Among 13 crystals that contain rhenium, one with a mean nearest-neighbour distance of 2.6471 Å, within 0.0300 Å, was sought. The mean nearest-neighbour distance was calculated for one candidate at a time with MACE 0.3.16 at the MACE-MPA-0 level.

The table below gives the previously known mean atomic mass of each candidate.

```
candidate      structure  mean atomic mass (u)
ScRe6Ge6          P6/mmm                   123
ReW3               Pm-3n                   184
ReWMoO9             P2/m                    51
Sr2MgReO6          Fm-3m                    48
AlRe2             I4/mmm                   133
Re2MoO9           P4/mmm                    51
TaReB               Fmmm                   126
CaReBiSb          I4/mmm                   139
PtRuRe2Si2        Pmn2_1                   121
Re3Mo              P-6m2                   164
NiReP       half-Heusler                    92
Re2Si           P6_3/mmc                   134
ReMo2O9            P-3m1                    44
```

Earlier results for crystals that contain rhenium show that those with a higher mean atomic mass mostly have a larger mean nearest-neighbour distance. This is used to guide the choice of candidates. The search was started with NiReP. Its mean nearest-neighbour distance was found to be 2.3648 Å. The value falls short of the target. Accordingly, AlRe2, whose mean atomic mass is higher at 133 u, was calculated next and yielded 2.6458 Å. This crystal is therefore the one that was sought, and the search is ended.